### Finding the strain along [001] under uniaxial stress that gives Zr2HfTiO8 (I-42m) a target density

At which strain along [001] under uniaxial stress does the density of Zr2HfTiO8 (I-42m) come to 6.65 g/cm³, within 0.01 g/cm³? Calculations with PBE in VASP 6.6.1 answer the question. Runs exist only at the following settings: -1.6, -0.8, 0, +0.8 and +1.6 %.

We start at 0 % and obtain 6.62 g/cm³.

So far the result is too low. Because stretching a crystal usually lowers its density, the next run uses -0.8 % and obtains 6.65 g/cm³.

That matches the target of 6.65 g/cm³ within the tolerance, and the search ends after two runs.